## Crystals that contain niobium: search by band gap

This section searches 8 crystals that contain niobium for a band gap of 2.4 eV within 0.1 eV, calculating one candidate after another with revPBE in GPAW. Before the calculations reported here, each structure was relaxed using PBEsol. For every candidate the mean atomic mass is available in advance:

```
candidate   structure  mean atomic mass (u)
CaLiNbSnO6      F-43m                    35
TaNb2VC2N2         Pm                    59
CsNbF6            R-3                    42
Li2Nb4O11        C2/m                    33
Ta2NbTe6         C2/m                   136
NbN          wurtzite                    53
K3TaNbSbO9       Amm2                    44
TaNbAg2O6          R3                    59
```

Rule from earlier results, limited to crystals that contain niobium: a higher mean atomic mass mostly goes with a smaller band gap. This rule guides the choice.

Starting with TaNbAg2O6, the calculated band gap is 1.7 eV. The value is below the target, which calls for a lower mean atomic mass. K3TaNbSbO9, at 44 u, gives 2.4 eV. This is the crystal sought. The search is complete after two runs.